Of 11 crystals that contain gallium, the one whose minimum direct gap equals 6.297 eV to within 0.100 eV is to be identified. Calculations are done singly, with HSE06@PBE using GPAW 26.7.0. The geometries were not relaxed in these calculations but taken from an earlier relaxation with PBE.

The mean atomic mass is already known for every candidate and is listed below.

```json
[
  {"candidate": "AlGa2As3 (I-4m2)", "mean atomic mass (u)": 65},
  {"candidate": "Ga4AsP3 (P-43m)", "mean atomic mass (u)": 56},
  {"candidate": "Al3GaO6 (R3)", "mean atomic mass (u)": 25},
  {"candidate": "Sr2GaAgO4 (P4/mmm)", "mean atomic mass (u)": 52},
  {"candidate": "GaIn3P4 (P-4m2)", "mean atomic mass (u)": 67},
  {"candidate": "Ga4InN5 (Imm2)", "mean atomic mass (u)": 46},
  {"candidate": "Y4Ga3BN8 (Pm)", "mean atomic mass (u)": 43},
  {"candidate": "GaInO3 (R-3c)", "mean atomic mass (u)": 47},
  {"candidate": "Al5Ga2BN8 (P3m1)", "mean atomic mass (u)": 25},
  {"candidate": "AlGa2TlP4 (Pm)", "mean atomic mass (u)": 62},
  {"candidate": "AlGaAg2S4 (I-4)", "mean atomic mass (u)": 55}
]
```

Earlier results for crystals that contain gallium show that those with a higher mean atomic mass mostly have a smaller minimum direct gap. This trend guides the choice of candidates here.

Starting with AlGa2As3, the result was 1.321 eV. The value lies below the target. The next calculation was for Al3GaO6, which has a lower mean atomic mass (25 u), and the result was 6.340 eV. The result matches the target of 6.297 eV, so this is the crystal that was looked for. The search took two runs.